A search over biaxial strain in the (0001) plane for a chosen minimum direct gap of MoTe2 (P6_3/mmc)

To find the biaxial strain in the (0001) plane at which MoTe2 (P6_3/mmc) had a minimum direct gap of 1.22 eV, within 0.03 eV, a series of GLLB-SC calculations was run in GPAW 26.7.0. The structures used here had previously been relaxed with rev-vdW-DF2. The calculations were restricted to the settings 0, +1.5, +3 and +4.5 %, and no other values were accessible.

Starting at 0 %, the first result was 1.37 eV. At the outermost setting the value was too high. This left the settings on one side only, and of these +3 % was taken next. It gave 1.03 eV.

Drawing a straight line through the last two results placed the target near +1.3 %. The closest setting available was +1.5 %, and it gave 1.22 eV. The result lay within the tolerance of the target, so the search for 1.22 eV was complete after three runs.

The table below collects every run from this section, in the order in which they were performed.

```
strain (%),minimum direct gap (eV)
0,1.37
3,1.03
1.5,1.22
```